We seek a crystal among 8 crystals of space group I4_1/amd with a longitudinal speed of sound of 4.9 km/s, within 0.2 km/s. The longitudinal speed of sound is computed for one candidate at a time. The calculations use PET-MAD-S 1.6 in UPET.

The volume per atom of every candidate is known from earlier calculations. It is shown below.

| candidate | volume per atom (Å³) |
|---|---|
| CaWO4 | 15.1 |
| La2BiTe | 35.5 |
| ZrTiC2 | 11.8 |
| SrWO4 | 16.9 |
| TiO2 | 11.3 |
| WPbO4 | 17.3 |
| NaAuS2 | 19.7 |
| GaCuTe2 | 22.7 |

Earlier results for crystals of space group I4_1/amd show a pattern. Those with a larger volume per atom mostly have a lower longitudinal speed of sound. This guides the choice.

We start with SrWO4. The result is 4.3 km/s. The value is too low. We choose CaWO4, whose volume per atom is smaller, at 15.1 Å³. It returns 4.8 km/s. This crystal is the one we were looking for. The search ends.